We are given 13 crystals that contain zinc and wish to find one whose formation energy lies within 0.07 eV/atom of -0.98 eV/atom. The formation energy is computed for a single candidate at a time, with MACE-MPA-0 in MACE.

We begin with the mean nearest-neighbour distance of each candidate, known from previous calculations and set out below.

| candidate | mean nearest-neighbour distance (Å) |
|---|---|
| Zn3HgTe2Se2 (Pm) | 2.58 |
| ZnBeTeSe (P1) | 2.39 |
| Mg2Zn2SiGeO8 (Imm2) | 1.84 |
| Zn5CdTeS5 (P3m1) | 2.41 |
| ZnSiO3 (Cm) | 1.75 |
| TiZnPd2 (P4/mmm) | 2.71 |
| TiZnCu2S4 (Pmn2_1) | 2.32 |
| MgZn2HgO4 (Ima2) | 2.01 |
| Zn2CdHg2Te5 (Imm2) | 2.75 |
| ZnSn5O6 (Cm) | 2.14 |
| MgZnHg2Se4 (Pmm2) | 2.61 |
| LaZnPd2 (P6_3/mmc) | 2.78 |
| Zn2FeRu3Pb2 (I4mm) | 2.66 |

Previous results for crystals that contain zinc suggest that a larger mean nearest-neighbour distance generally accompanies a higher formation energy. The choice of candidate is guided by this.

We begin with MgZn2HgO4, and its formation energy is found to be -1.51 eV/atom. Too low, so a larger mean nearest-neighbour distance is wanted. We take TiZnCu2S4 (2.32 Å), which yields -0.75 eV/atom. From a linear estimate, a mean nearest-neighbour distance of about 2.23 Å should hit the target. Of the remaining crystals, ZnSn5O6 is closest at 2.14 Å, and its result is -1.38 eV/atom. Taking the results so far together with the rule that has guided the search, the crystal we are looking for should have a mean nearest-neighbour distance between 2.14 Å and 2.32 Å. None of the candidates not yet tried falls within that range, so the search ends here. The closest result was that of TiZnCu2S4, at -0.75 eV/atom.